Finding a suitable minimum direct gap among crystals that contain aluminium

We ask which of 10 crystals that contain aluminium has a minimum direct gap of 2.44 eV, within 0.10 eV. The minimum direct gap is calculated with PBEsol in FLEUR, one candidate at a time. All calculations start from crystal structures that were first relaxed with PBE. We start from the mean atomic mass of the candidates, which is known and listed here.

| candidate | structure | mean atomic mass (u) |
|---|---|---|
| ScAl2GaN4 | Pm | 28 |
| AlAgO2 | R-3m | 42 |
| AlGa3O6 | Cm | 33 |
| ScAlO3 | I4/mcm | 24 |
| ScAl2In3N6 | P31m | 44 |
| Mg2TaAlO6 | P4/mmm | 35 |
| Al2SbAs | P-4m2 | 63 |
| AlN | P6_3/mmc | 20 |
| InAlN2 | R3m | 42 |
| GaAl3N4 | P3m1 | 26 |

Earlier results for crystals that contain aluminium show that those with a higher mean atomic mass mostly have a smaller minimum direct gap. This trend guides the choice among the candidates.

Starting with ScAlO3, we obtain a minimum direct gap of 2.76 eV. Since the value is too high, we move to a crystal with a higher mean atomic mass, namely ScAl2GaN4 at 28 u. Its result is 3.18 eV. Against the guiding tendency, ScAl2GaN4 ends up further from the target, a reminder that the mean atomic mass is not all that counts. We carry on. As the value is too high, the next candidate should have a higher mean atomic mass. For Mg2TaAlO6, with 35 u, the calculation gives 2.51 eV. The search thus ends with this crystal, which matches the target of 2.44 eV within the tolerance. In total it took three runs.